The aim is to identify, among 13 crystals of three elements, one with a minimum direct gap of 2.589 eV within 0.100 eV, and to this end the candidates are calculated one at a time with PBEsol in VASP.

The search can draw on the mean atomic mass, known for every candidate and set out in the table below.

\begin{tabular}{lr}
\hline
candidate & mean atomic mass (u) \\
\hline
CsRbO2 (Imm2) & 62.59 \\
Li2PbF6 (P321) & 37.23 \\
Na2InCl3 (P-3m1) & 44.52 \\
CaZn2O3 (C2) & 36.47 \\
MgGa2O4 (Imma) & 32.54 \\
Mg2TiO4 (Imma) & 22.92 \\
BAsO4 (I-4) & 24.95 \\
Al3BN4 (P3m1) & 18.47 \\
LiAlF4 (P-43m) & 18.32 \\
AlCuS2 (Pmn2\_1) & 38.66 \\
ZnBe3O4 (Amm2) & 19.55 \\
Mg4Ta2O9 (P321) & 40.21 \\
ZrNF (P2\_1/c) & 41.41 \\
\hline
\end{tabular}

For crystals of three elements, earlier results indicate that a higher mean atomic mass mostly comes with a smaller minimum direct gap. This relation is used to direct the search. For the first candidate, Mg4Ta2O9, the result is 1.133 eV. The result is too low, so a candidate with a lower mean atomic mass is needed, and MgGa2O4, at 32.54 u, gives 2.638 eV. This crystal thus meets the target of 2.589 eV, which concludes the search.